**VSi2B (R3m): pressure required for a specified density**

Target: a density of 3.95 g/cm³ for VSi2B (R3m), within 0.01 g/cm³. Setting varied: pressure. Each run is calculated with PBE in GPAW. Runs are available only at the following settings: 0, 2, 4 and 8 GPa.

At 8 GPa, the first run yields 4.11 g/cm³. It is known that pressure raises the density. As the value so far is too high, 2 GPa is the appropriate next setting. It yields 3.96 g/cm³. That lies within the tolerance, which ends the search.